Finding a wanted minimum direct gap among crystals that contain zirconium

The task is to find, among 16 crystals that contain zirconium, a crystal whose minimum direct gap is 0.57 eV to within 0.10 eV. I run LDA calculations in the unnamed code for one candidate after another. I start from the formation energy of each candidate, known from earlier calculations:

| candidate | structure | formation energy (eV/atom) |
|---|---|---|
| BaSrZr2O6 | R3m | −3.626 |
| ZrPI | P3m1 | −1.004 |
| SrZrAl2O6 | I-42m | −3.435 |
| SrSc2ZrO6 | R32 | −3.590 |
| Zr3HfO8 | P-4m2 | −3.814 |
| ZrHfO4 | Cmmm | −3.759 |
| NaLaZr2O6 | Cm | −3.470 |
| ZrSiC2 | P6_3mc | 0.010 |
| NaLaZr2O6 | Fm-3m | −3.357 |
| BaZrTi2O7 | Imma | −3.395 |
| ZrHfO4 | I-4m2 | −3.770 |
| ZrTi3O8 | Cmmm | −3.459 |
| ZrHfO4 | P2_1/c | −3.760 |
| CaZrF6 | Fm-3m | −4.030 |
| ZrGe3O8 | Cmmm | −2.367 |
| Sr2ZrHfO6 | I4/m | −3.677 |

Within crystals that contain zirconium, the earlier data show that a higher formation energy usually means a smaller minimum direct gap. This guides which crystal I look at next.

The first candidate is CaZrF6. Its minimum direct gap comes out as 7.10 eV. To bring the value down, I go to a crystal with a higher formation energy: ZrSiC2 (0.010 eV/atom). It gives 0.60 eV. With this crystal I have found the one with 0.57 eV, after two runs in all.